The aim was to find the biaxial strain in the (11-20) plane for which the minimum direct gap of ZnTe (P6_422) equals 0.58 eV within 0.01 eV. All runs used WC in SIESTA. Calculations are available only at the following settings: -3.6, -2.4, -1.2 and 0 %.

The search started at 0 % with a result of 0.61 eV.

Since the initial calculation was performed at the extreme setting and already exceeded the target, the search could continue in one direction only. The setting -2.4 % was examined next and yielded 0.54 eV.

The straight line through the last two points meets the target at roughly -1.0 %. We therefore ran -1.2 %, the nearest available setting, and obtained 0.58 eV.

This lies within the tolerance of the target value, and the search therefore stops here.